The aim is to find the biaxial strain in the (0001) plane at which the mean nearest-neighbour distance of ZnS (P6_3mc) equals 2.341 Å to within 0.001 Å. Calculations were performed with r2SCAN in VASP 6.6.1. The computed settings are restricted to 0, +1, +2 and +3 %.

Starting at 0 %, the calculation gives 2.333 Å. It is known that stretching a crystal usually moves its atoms apart. As the value so far is too low, the next run used +1 % and yielded 2.336 Å. The last two results, connected by a straight line, meet the target at about +2.7 %. At +3 %, the closest available setting, the result is 2.341 Å. This value lies within the tolerance of the target, and the search stops here.